Among 16 crystals that contain bismuth, which one has a minimum direct gap of 2.114 eV, within 0.100 eV? Calculations with LDA in VASP check one candidate at a time. Earlier calculations give the volume per atom of each candidate. The table lists them.

```
candidate         structure  volume per atom (Å³)
TaBiO4                 Cmcm                 13.75
Ba6Na2BiAsO12           R-3                 15.90
LaAl2BiO6            P4/mmm                 10.42
MgHfBi2O6                R3                 12.88
BiBr3                P6_322                 31.68
Bi2SeO2              I4/mmm                 17.82
LaScAlBiO6               R3                 11.73
Al2BiSb                 R3m                 29.99
Cs2InBiF6             Fm-3m                 21.03
Bi2Te3                  R3m                 33.28
CaLiBi         half-Heusler                 29.25
NaLi2Bi             Heusler                 19.65
K5AuBiP              P6_3mc                 33.82
Ca2TaBiO6              I4/m                 13.61
Cs2LiBiCl6           P4/mmm                 28.76
Lu2GaBiO6             P-6m2                 13.60
```

Earlier results for crystals that contain bismuth help here. In these, the minimum direct gap is mostly smaller when the volume per atom is larger.

1. First candidate: CaLiBi. Result: 1.706 eV.
2. The value is too low. A smaller volume per atom should help, so we try Cs2LiBiCl6 (28.76 Å³). It gives 1.245 eV.
3. This is further from the target, not closer. So the volume per atom is not the only factor. We go on with the search after Cs2LiBiCl6. Since the result is below the target, I chose a crystal with a smaller volume per atom, namely NaLi2Bi (19.65 Å³), which gave 0.761 eV.
4. NaLi2Bi went the wrong way, against the rule of thumb. The volume per atom alone does not decide the result. We continue. Since the result falls short, the next pick has a smaller volume per atom: LaAl2BiO6 at 10.42 Å³, yielding 3.320 eV.
5. Draw a straight line through the last two results. It meets the target at a volume per atom of about 14.77 Å³. So we try TaBiO4, whose volume per atom is 13.75 Å³. It gives 2.686 eV.
6. The last two results give a straight line. The target lies at a volume per atom of about 16.75 Å³. Of the candidates left, Ba6Na2BiAsO12 is closest (15.90 Å³). It gives 2.119 eV.

This crystal matches the target. The search ends.